# Finding the pressure that gives AlBN2 (P-6m2) a chosen band gap

Sought: the pressure at which AlBN2 (P-6m2) has a band gap of 1.70 eV, within 0.03 eV. Calculations with PBE in GPAW 26.7.0. Crystal structures relaxed with PBE+D3(BJ) before these calculations. Of all settings, only 0, 2, 4 and 8 GPa can be used for runs.

Starting at 4 GPa, the result is 1.95 eV. Too high. One run does not show which way to go, so a second run at 0 GPa: 2.31 eV. The last two runs, joined by a straight line, put the target near 6.8 GPa. At 8 GPa, the closest setting available: 1.71 eV. That matches 1.70 eV within tolerance, and the search stops here, after three runs.